Setting the density of LiCl (rock salt): a search over biaxial strain in the (001) plane

Calculations with PBE in CP2K determine the biaxial strain in the (001) plane at which LiCl (rock salt) has a density of 2.00 g/cm³, to within 0.01 g/cm³. The available settings are limited to -2, -1, 0, +1 and +2 %.

First run, at 0 %: 2.05 g/cm³. The result so far is too high, and stretching a crystal usually lowers its density. This points to +2 %, which gives 2.00 g/cm³. This is within tolerance. The search ends.